Out of 12 crystals that contain platinum, we want the one with a formation energy of -0.61 eV/atom, within 0.03 eV/atom. Calculations use PBE in GPAW 26.7.0 and treat one candidate at a time. Earlier calculations give the volume per atom of each candidate, as listed in the table below.

```
candidate	volume per atom (Å³)
LaPt5 (P6/mmm)	19.036
CuAu2Pt3Sn6 (P-3m1)	21.505
Zn2GaPt (F-43m)	15.062
BeGaPt2 (Heusler)	13.611
FeNi2Pt (P4mm)	12.515
TaCoPtRu (P4mm)	14.595
Fe3Ni2Pt (P4/mmm)	12.349
FePt (CsCl type)	14.345
Ti3Pt3SiGe2 (C222_1)	17.629
NiPtW2 (Pmmm)	14.567
Fe5Pt3 (Im-3m)	13.791
LiCuPt (Imma)	15.404
```

What we know from crystals that contain platinum is that a larger volume per atom tends to come with a lower formation energy. The choice of candidates follows from this.

The first calculation, for Fe3Ni2Pt, gives -0.09 eV/atom. The value exceeds the target, so Ti3Pt3SiGe2, with a larger volume per atom of 17.629 Å³, comes next and gives -0.88 eV/atom. A linear estimate from the last two points suggests a volume per atom near 15.824 Å³. The closest remaining candidate is LiCuPt, at 15.404 Å³, which gives -0.33 eV/atom. So the search finds nothing. Taken together, the results and the search rule say the volume per atom of the wanted crystal should lie between 15.404 Å³ and 17.629 Å³. When we check the candidates still left, none lies in that range. For the record, the best result was -0.88 eV/atom, for Ti3Pt3SiGe2.